Target change in volume per atom: a search over barium-doped crystals

Calculations with PBE in GPAW 26.7.0 are run on 12 barium-doped crystals, one after the other, until one has a change in volume per atom of 2.6 % within 0.2 %. The distance to the site's neighbours of each candidate is known from earlier calculations:

```
candidate  crystal structure                                                             defect  mean distance to neighbours (Å)
SrS                rock salt                                         Ba-doped, cell of 32 atoms                           3.1142
RbLuSe2                 R-3m                                         Ba-doped, cell of 28 atoms                           3.3423
Cs                       hcp                                         Ba-doped, cell of 36 atoms                           5.3367
SrGa2                 P6/mmm                                         Ba-doped, cell of 24 atoms                           3.5366
RbCdF3      cubic perovskite                                         Ba-doped, cell of 40 atoms                           2.9765
NaH                   I4/mmm  Ba-doped, +1% biaxial strain in the (001) plane, cell of 32 atoms                           2.6247
CsHF2                 I4/mcm                                         Ba-doped, cell of 32 atoms                           2.7467
NaFeO2                  C2/m                                         Ba-doped, cell of 32 atoms                           2.5464
LaYO3                  P-3m1                                         Ba-doped, cell of 30 atoms                           2.7797
RbKH2                   R-3m                                         Ba-doped, cell of 28 atoms                           2.7643
SrC2                  I4/mmm                                         Ba-doped, cell of 24 atoms                           3.0243
CsKGaAgF6              F-43m                                         Ba-doped, cell of 40 atoms                           2.9232
```

Among barium-doped crystals, earlier results link a larger distance to the site's neighbours to a smaller change in volume per atom in most cases. We use this to choose.

Ba-doped Cs is calculated first. The change in volume per atom is -2.0 %. The result falls short of the target. We move to Ba-doped SrGa2, with a smaller distance to the site's neighbours of 3.5366 Å, and get 1.6 %. From a straight line through the last two points, the target lies near a distance to the site's neighbours of 3.0366 Å. We take Ba-doped SrC2, at 3.0243 Å, and get 2.7 %. This is the crystal sought. The search ends after three runs.